Choosing among crystals of space group R-3m that contain sulfur by their densities of states near the Fermi level

Problem: find a crystal among 10 crystals of space group R-3m that contain sulfur with a density of states near the Fermi level of 0.64 states/eV per atom, within 0.02 states/eV per atom. Method: calculate the density of states near the Fermi level with PBEsol in GPAW, candidate by candidate. From earlier calculations we know the mean nearest-neighbour distance of each candidate. These values are collected below.

```
candidate  mean nearest-neighbour distance (Å)
BePbS2                                    2.52
Co3Ge2S2                                  2.24
Pd3Bi2S2                                  2.49
InCo3BiS2                                 2.31
Cd2SeS                                    2.74
Zn2SeS                                    2.55
In2Co3S2                                  2.28
Rh3Pb2S2                                  2.46
Hg2SeS                                    2.77
Ni2SeS                                    2.34
```

The choice is guided by earlier results for crystals of space group R-3m that contain sulfur, in which a larger mean nearest-neighbour distance mostly comes with a lower density of states near the Fermi level.

The search starts with Pd3Bi2S2, which gives 0.45 states/eV per atom. This is too low, so the next candidate should have a smaller mean nearest-neighbour distance: InCo3BiS2, with 2.31 Å. It gives 0.49 states/eV per atom. The value falls short of the target, which points to a crystal with a smaller mean nearest-neighbour distance. Co3Ge2S2 has 2.24 Å, and its calculation gives 0.63 states/eV per atom. The search is therefore complete after three runs, and this crystal is the answer.